At which share of In replaced by Pd does the volume per atom of InCoCuAg (P3m1) come to 15.170 Å³, within a tolerance of 0.070 Å³? Calculations with PBEsol, carried out in VASP, are used to answer this. Runs were possible at 0, 33.3, 66.7 and 100 % only, and the discussion below is confined to these settings.

The first calculation, at 100 %, gives 14.807 Å³. The value obtained at the extreme setting used first is too low. This leaves only the settings on one side to be examined, beginning with 66.7 %, for which the calculation gives 15.195 Å³. With this result, the target of 15.170 Å³ is met within the tolerance, and the search concludes after two runs. Between the runs, interpolation gives about 68.8 % as the setting at which the value would be exactly 15.170 Å³.